# Search over biaxial strain in the (0001) plane for a set volume per atom in Al2Ga4PN5 (P3m1)

For Al2Ga4PN5 (P3m1), at which biaxial strain in the (0001) plane does the volume per atom come to 12.86 Å³ within 0.03 Å³? This is settled by PBE calculations in VASP. Only -1.2, 0, +1.2 and +2.4 % are on offer as run settings.

We begin at 0 %, which gives 12.64 Å³. +1.2 % was chosen next because stretching a crystal usually gives it more volume and the last value was too low. It comes out at 12.87 Å³. That is near enough to 12.86 Å³. Search finished after two runs.